Using PBEsol in VASP, we calculate the net spin moment per atom of 11 crystals of three elements one at a time until one reaches 0.286 μB, within 0.050 μB. From earlier calculations, each candidate has the following mean nearest-neighbour distance:

<table>
<tr><th>candidate</th><th>mean nearest-neighbour distance (Å)</th></tr>
<tr><td>V2MnFe (P4/mmm)</td><td>2.45</td></tr>
<tr><td>GdNiSb (half-Heusler)</td><td>2.73</td></tr>
<tr><td>K2ReCl6 (Fm-3m)</td><td>2.60</td></tr>
<tr><td>CrNO4 (Cmcm)</td><td>1.53</td></tr>
<tr><td>NiCuRh (P3m1)</td><td>2.50</td></tr>
<tr><td>Co5CuO8 (F-43m)</td><td>1.89</td></tr>
<tr><td>Fe2Co3Pd3 (P-4m2)</td><td>2.55</td></tr>
<tr><td>GaFeCo2 (Cmmm)</td><td>2.42</td></tr>
<tr><td>MnNi6Pt (P4/mmm)</td><td>2.49</td></tr>
<tr><td>ZnCoSe2 (Cm)</td><td>2.35</td></tr>
<tr><td>Al2Co3Ni (Amm2)</td><td>2.42</td></tr>
</table>

Earlier results on crystals of three elements point to a trend: where the mean nearest-neighbour distance is larger, the net spin moment per atom is mostly larger. This trend guides the choice. The first candidate is GdNiSb. It gives 2.333 μB. That is too high, so we turn to a crystal with a smaller mean nearest-neighbour distance: Co5CuO8, with 1.89 Å. It gives 0.271 μB. That value matches the target, 0.286 μB, and the search ends after two runs.